## Searching among crystals of space group P3m1 for a given effective hole mass

Which of 10 crystals of space group P3m1 has an effective hole mass of 0.655 mₑ, within 0.020 mₑ? The effective hole mass is calculated with PBE+D3(BJ) in GPAW 26.7.0, one candidate at a time. Earlier calculations supply the following values of minimum direct gap:

| candidate | minimum direct gap (eV) |
|---|---|
| Zn3TeSeS | 0.438 |
| WMoTe2Se2 | 1.173 |
| LaAlTe3 | 0.532 |
| ZrSn4Se2S8 | 1.014 |
| Zr2SeS3 | 1.006 |
| Zr4SeS7 | 0.986 |
| ZnHgS2 | 0.496 |
| MgCdTe2 | 1.417 |
| SiSnSe3S | 0.980 |
| BeCd2SeS2 | 1.004 |

The choice is guided by earlier results for crystals of space group P3m1: where the minimum direct gap is larger, the effective hole mass is mostly larger as well. The first result, for LaAlTe3, is 0.525 mₑ. Too low. Moving to a larger minimum direct gap, the next candidate is SiSnSe3S (0.980 eV), which yields 0.547 mₑ. That is too low, so a crystal with a larger minimum direct gap comes next: WMoTe2Se2, with 1.173 eV. It gives 1.035 mₑ. Linear estimate from the last two results: a minimum direct gap of about 1.023 eV. Next is ZrSn4Se2S8, nearest at 1.014 eV, giving 0.582 mₑ. For a target of 0.655 mₑ, the search rule and the results so far narrow the minimum direct gap to between 1.014 eV and 1.173 eV. No untried candidate lies in this interval, so the search stops here. The closest result remains 0.582 mₑ, for ZrSn4Se2S8.